For BN (zinc blende), runs with LDA in ABINIT 10.8.3 search for the strain along [001] under uniaxial stress that brings the birefringence to -0.001, within 0.002. Before the calculations, each structure was relaxed with r2SCAN. Runs are possible only at -1, 0, +1 and +2 %.

With +1 % as the starting point, the value is 0.013.

That is too high, and one run does not show which way to go, so a second run follows at +2 %. It gives 0.026.

By a linear estimate, the target lies at about −0.1 %. Running at the nearest setting, 0 %, yields 0.000.

The target of -0.001 is met within the tolerance, and the search is complete after three runs.